The question is which of 8 crystals that contain niobium has a formation energy of −2.301 eV/atom, within 0.050 eV/atom. The formation energy is calculated for one candidate at a time with PBEsol in the unnamed code.

The mean atomic mass is already known for every candidate, as listed below.

```
candidate   structure  mean atomic mass (u)
LiNbVO4        P4_322                 30.68
TiNbAlC         P-6m2                 44.94
Zr2Nb2CN         P4mm                 65.71
TaNbS5           P2/m                 62.02
Hf2Nb2CrC5        R3m                 65.48
Zr3Ti2NbN6       C2/m                 45.53
TaNbSe5            P1                 95.53
ZrNb2Re          P2/m                115.81
```

For crystals that contain niobium, earlier results show that those with a higher mean atomic mass mostly have a higher formation energy. That helps decide which candidate to try next.

The first candidate, Zr2Nb2CN, gives −0.713 eV/atom. Since the result is too high, I moved to a crystal with a lower mean atomic mass, namely LiNbVO4 (30.68 u), which gives −2.319 eV/atom. That is within tolerance, so this crystal is the answer to the search.